Find the biaxial strain in the (10-10) plane for which the density of Ge2TeS (R3m) is 5.54 g/cm³, to within 0.01 g/cm³. The density comes from PBEsol calculations in GPAW. The available settings are 0, +0.5, +1 and +1.5 %. There are no runs at any other setting.

We start at +0.5 %. That gives 5.61 g/cm³. Current value: too high. The physics says that stretching a crystal usually lowers its density, so the next setting is +1 %, and it yields 5.57 g/cm³. A straight line through the last two runs reaches the target at about +1.38 %. The nearest available setting is +1.5 %, which gives 5.54 g/cm³. Inside the tolerance. The search finishes after three runs.